## Ca2GeO4 (I4/mmm): volume per atom as a function of strain along [110] under uniaxial stress

This entry seeks the strain along [110] under uniaxial stress at which Ca2GeO4 (I4/mmm) has a volume per atom of 11.919 Å³. A deviation of 0.005 Å³ is accepted. The runs use mBEEF in VASP. The permitted settings are 0, +0.5, +1 and +1.5 %. Runs at other settings are not possible.

The search starts at 0 %. The value there is 11.842 Å³. It is known that stretching a crystal usually gives it more volume. The value reached so far is too low. The next run therefore uses +1 %. Its result is 11.919 Å³. This value counts as a match for the target of 11.919 Å³. The search ends here.